The question is which of 13 crystals that contain aluminium reaches a band gap of 1.467 eV, with a tolerance of 0.070 eV. Candidates are calculated individually with PBEsol in VASP.

For each candidate, the formation energy from earlier calculations is given below.

```
candidate    structure  formation energy (eV/atom)
Al3SbAs2         I-4m2                       -0.30
AlNi           WC type                       -0.48
AlFe2Co4Ge      P4/nmm                       -0.28
Sc4AlGaN6         Cmmm                       -1.57
Al5Sb3P2           R3m                       -0.21
AlGaCu2O4         C2/m                       -1.77
AlGaAg6F12        R-3m                       -1.69
Al3CuPtRh         Pmmm                       -0.44
Al4In2WO12          P1                       -2.44
TiTa4Al18W        Cmmm                       -0.31
Ti2Ta2Al5Ni       P4mm                       -0.40
LiAl4Cu3O8          C2                       -2.15
Mg2AlAgTe4       I-42m                       -0.55
```

The candidates are crystals that contain aluminium. For such crystals that contain aluminium, earlier results link a higher formation energy with a smaller band gap in most cases. The choice relies on this link.

Starting with Al3CuPtRh, the result is 0.000 eV. Below target. Next is AlGaCu2O4, chosen for its lower formation energy (-1.77 eV/atom), with the result 1.419 eV. With this result the target of 1.467 eV is met, and the search stops after two runs.